At which strain along [1-100] under uniaxial stress does the uniaxial stress of Bi4Te3S3 (R3m) reach -0.7 GPa, within 0.1 GPa? We answer this with PBE+D3(BJ) calculations in VASP. The setting must come from the list -2, -1, +1 and +2 %, as these are the only values at which a run is possible.

We begin at +1 % and obtain 0.6 GPa.

The value so far is too high. Since more stretching needs more tensile stress, the next run moves to -2 %, which gives -1.2 GPa.

A straight line through the last two runs reaches the target at about -1.2 %. The nearest available setting is -1 %, and it gives -0.6 GPa.

This meets the target -0.7 GPa within the tolerance and ends the search after three runs.